I search for the biaxial strain in the (0001) plane at which the in-plane stress of WMo3N4 (P6_3mc) comes to 11.3 GPa, accepting a deviation of 1.0 GPa. Each run is a PBEsol calculation in the unnamed code. Runs are only possible at -2, -1, +1 and +2 %.

My first calculation is at -1 %, and the result is -6.9 GPa. With the value too low, I use the fact that more stretching needs more tensile stress and pick +2 % next. This gives 11.3 GPa. The run at +2 % gives 11.3 GPa, which lies within the tolerance. So the answer is +2 %, found in two runs.